Which of 10 films that contain nitrogen has an ionisation energy of 4.920 eV, within 0.080 eV? We calculate the ionisation energy one candidate at a time with PBEsol in VASP. Known values of the mean nearest-neighbour distance, from earlier calculations, are as follows:

```
candidate            crystal structure                    film  mean nearest-neighbour distance (Å)
Y2Sc3N5(100)                         –  10 Å, Y at the surface                               2.1370
YScIn2N4(11-20)                   R-3m                   6.7 Å                               2.1660
Al2PN(11-20)                       R3m                   5.2 Å                               1.9695
GaInSbN(11-20)                    P3m1                   3.9 Å                               2.0831
Sc2Al3Ga5N10(11-20)                  –  8 Å, Sc at the surface                               1.9000
NaSi2N3(110)                    Cmc2_1                   9.5 Å                               1.8080
NaSnN(11-20)                    P6_3mc                   8.3 Å                               2.1878
GaN(110)                   zinc blende                   4.8 Å                               1.8720
Cd3Hg2Ge5N10(11-20)                  –  8 Å, Hg at the surface                               1.9062
Sc3In2N5(110)                   I4/mmm                   4.5 Å                               2.1681
```

For films that contain nitrogen, earlier results link a larger mean nearest-neighbour distance to a lower ionisation energy in most cases. Candidates are picked with this in mind.

Starting with GaN(110), we obtain 5.621 eV. The result exceeds the target. We move to a larger mean nearest-neighbour distance and take Cd3Hg2Ge5N10(11-20) (1.9062 Å), which yields 5.431 eV. A linear estimate from the last two results gives a mean nearest-neighbour distance of about 1.9982 Å. The closest remaining candidate is Al2PN(11-20), at 1.9695 Å, which yields 5.219 eV. Linear estimate from the last two results: a mean nearest-neighbour distance of about 2.0588 Å. The nearest remaining candidate, GaInSbN(11-20) at 2.0831 Å, gives 4.961 eV. With this, the crystal that was looked for is found.